### Selection from crystals that contain selenium for a given minimum direct gap

Goal: among 14 crystals that contain selenium, one with a minimum direct gap of 1.6 eV, within 0.1 eV. Candidates run one by one with DD-RSH-CAM in VASP. Relaxation of the structures was done earlier, with r2SCAN. Candidates and their known mean atomic mass:

| candidate | structure | mean atomic mass (u) |
|---|---|---|
| Mg2SeS | P-4m2 | 39.91 |
| Ca2SeS | R-3m | 47.80 |
| MgZn3SeS3 | P3m1 | 49.45 |
| Mg2SeS | R-3m | 39.91 |
| GaPSe2S2 | C2 | 53.79 |
| LaLuSe3 | Pnma | 110.16 |
| MgZnSe2 | P-4m2 | 61.91 |
| MgZnSe2 | R3m | 61.91 |
| Zn3HgSeS3 | P3m1 | 71.49 |
| AlGaCu2Se2S2 | C2 | 55.73 |
| ScPSe2S2 | C2 | 49.67 |
| HfSe2 | P2_1/c | 112.14 |
| InPSe2S2 | C2 | 61.31 |
| InPbAsSe | R3m | 118.98 |

In earlier results for crystals that contain selenium, the minimum direct gap is mostly smaller when the mean atomic mass is higher. This is used to pick candidates. Start with MgZnSe2 (P-4m2). Its minimum direct gap is 3.4 eV. To bring the result down, LaLuSe3 was tried, having a higher mean atomic mass of 110.16 u. It gives 3.3 eV. The result is too high, so InPbAsSe follows, its mean atomic mass higher at 118.98 u. Result 1.4 eV. The last two results, joined by a straight line, reach the target at a mean atomic mass of approximately 118.05 u. The next candidate is therefore HfSe2 (112.14 u), giving 1.6 eV. This crystal meets the target of 1.6 eV within tolerance. Search ends.